Finding the biaxial strain in the (0001) plane at which ZrTa3Nb4N8 (P3m1) attains a chosen strain normal to the plane

At what biaxial strain in the (0001) plane does ZrTa3Nb4N8 (P3m1) reach a strain normal to the plane of 0.283 %, within 0.050 %? I addressed this with a series of r2SCAN calculations in VASP 6.6.1. Calculations can be carried out only at the following settings: -1, -0.5, +0.5 and +1 %.

The first run, at +0.5 %, gave -0.248 %.

It is known that a crystal that is stretched in a plane usually gets thinner across it. As my value so far was too low, I moved to -1 %, where the calculation gave 0.509 %.

A straight line through the last two runs reaches the target at about -0.55 %. The nearest available setting is -0.5 %, which gave 0.253 %.

This lies within the tolerance around the target of 0.283 %, so I ended the search after three runs.